Target: a density of 3.180 g/cm³, within 0.300 g/cm³, among 15 crystals with the Heusler structure. Candidates are computed one by one using PBEsol in VASP. The mean atomic mass is already known for all candidates:

<table>
<tr><th>candidate</th><th>mean atomic mass (u)</th></tr>
<tr><td>TiCo2Sn</td><td>71</td></tr>
<tr><td>BeCo2Ge</td><td>50</td></tr>
<tr><td>Na2LiSb</td><td>44</td></tr>
<tr><td>TaMn2Al</td><td>79</td></tr>
<tr><td>LiTiAg2</td><td>68</td></tr>
<tr><td>Fe2RuPb</td><td>105</td></tr>
<tr><td>VGaNi2</td><td>60</td></tr>
<tr><td>AlCu2Au</td><td>88</td></tr>
<tr><td>LiMnPd2</td><td>69</td></tr>
<tr><td>Ga2CoRu</td><td>75</td></tr>
<tr><td>HfInRh2</td><td>125</td></tr>
<tr><td>Ta2HgMo</td><td>165</td></tr>
<tr><td>LiAg2Sb</td><td>86</td></tr>
<tr><td>PtRu2W</td><td>145</td></tr>
<tr><td>InAuPd2</td><td>131</td></tr>
</table>

The choice is guided by earlier results for crystals with the Heusler structure: where the mean atomic mass is higher, the density is mostly higher. We start with TaMn2Al, which gives 10.133 g/cm³. Too high. Next is Na2LiSb, with the lower mean atomic mass of 44 u, giving 3.013 g/cm³. This lies close enough to the target of 3.180 g/cm³, which makes this crystal the answer.